**Finding the biaxial strain in the (111) plane that gives BaTaO3 (cubic perovskite) a chosen volume per atom**

For BaTaO3 (cubic perovskite), what biaxial strain in the (111) plane gives a volume per atom of 13.27 Å³ within 0.03 Å³? Calculations with PBEsol, done in Quantum ESPRESSO, will tell us. Runs were not possible at arbitrary settings. We could use -2, -1, 0, +1 and +2 % and no others.

We begin at 0 % and obtain 13.55 Å³. The result so far is too high. Since stretching a crystal usually gives it more volume, the next setting should lie on the side that corrects this, so we ran -2 %, which gave 13.28 Å³. This result meets the target within the tolerance, so we stopped the search at this point.